# Tuning the Young's modulus of Si2N2O (Cmc2_1) by pressure

I look for the pressure that gives Si2N2O (Cmc2_1) a Young's modulus of 213.6 GPa, within 0.9 GPa. Method: PBEsol, run in VASP. I have no settings other than 0, 4, 8 and 12 GPa to work with.

I begin with 0 GPa and get 223.3 GPa. Since the first run sat at an extreme setting and gave too high a value, only one direction is left to search. The next run used 8 GPa. It gave 206.4 GPa. A straight line through the last two runs reaches the target at about 4.6 GPa. The nearest setting available is 4 GPa, which gives 213.3 GPa. This result is within the tolerance, so no further runs are needed.

For reference, I list the runs above in chronological order.

| pressure (GPa) | Young's modulus (GPa) |
|---|---|
| 0 | 223.3 |
| 8 | 206.4 |
| 4 | 213.3 |